Which of 10 crystals that contain cadmium has a longitudinal speed of sound of 5.41 km/s, within 0.08 km/s? The longitudinal speed of sound is computed one candidate at a time with MACE-MPA-0 in MACE.

The mean atomic mass is already known for each candidate:

| candidate | structure | mean atomic mass (u) |
|---|---|---|
| CsCdCl3 | cubic perovskite | 70 |
| CdSnAsP | R3m | 84 |
| ZnCd2O3 | C2/m | 56 |
| MnCdTe2 | P-4m2 | 106 |
| MgCd2Co3O6 | P3m1 | 43 |
| Cd8Te3Se2S3 | Pm | 96 |
| Mg2ZnCdSe4 | I-42m | 68 |
| Mg6CdO7 | R-3m | 26 |
| Cd3Pd | Cu3Au type | 111 |
| ZrCdO3 | R32 | 50 |

Among crystals that contain cadmium, those with a higher mean atomic mass have mostly had a lower longitudinal speed of sound in earlier results. That guides which candidate to try.

First candidate ZnCd2O3, result 5.14 km/s.

As the value fell short of the target, ZrCdO3, whose mean atomic mass is lower at 50 u, was calculated next and gave 5.41 km/s.

It matches 5.41 km/s, which ends the search after two runs.